Here the search runs over crystals, not settings: 11 crystals of space group P3m1, each calculated in turn with SevenNet-l3i5 in SevenNet, until one has a formation energy of -0.769 eV/atom within 0.040 eV/atom. For guidance we use the mean atomic mass, which is known for all candidates:

```
candidate   mean atomic mass (u)
TiSiSn2O8                  36.78
Zn5Cd3S8                   57.54
FeNiPt                    103.21
Al3NiCu                    40.64
CdHgS2                     94.28
ScGaBN3                    27.92
AlGa3Sb3As                 84.54
In4AsP3                    78.39
Si2Sn3Pb3                 129.24
Ta2VCN2                    75.48
Hf3Al2W3C4                 99.08
```

Earlier results show a rule for crystals of space group P3m1: if the mean atomic mass is higher, the formation energy is mostly higher too. The choice follows this rule. We start with CdHgS2. Its formation energy comes out as -0.390 eV/atom. To come down, we choose Ta2VCN2, whose mean atomic mass is lower, at 75.48 u. Its result is -0.761 eV/atom. That matches -0.769 eV/atom closely enough, and we have found our crystal.